## Control of the heat capacity at 300 K of TaB2 (P6/mmm) through the share of Ta replaced by V

At what share of Ta replaced by V does the heat capacity at 300 K of TaB2 (P6/mmm) come to 16.4 J/(K·mol of atoms), within 0.1 J/(K·mol of atoms)? Calculations with PBEsol in VASP provide the answer. Only a fixed set of settings could be run, namely 0, 33.3, 66.7 and 100 %.

A first run at 66.7 % resulted in 16.0 J/(K·mol of atoms).

As the result was below the target and its direction of change was not yet known, I tried 0 % next and obtained 16.8 J/(K·mol of atoms).

A straight line through the last two runs reaches the target at about 33 %. The nearest available setting is 33.3 %, and it gave 16.4 J/(K·mol of atoms).

The result meets the target of 16.4 J/(K·mol of atoms) within the tolerance, which ended the search after three runs.

I list the runs here in the order in which they were performed.

```
share replaced (%)	isobaric heat capacity at 300 K (J/(K·mol of atoms))
66.7	16.0
0	16.8
33.3	16.4
```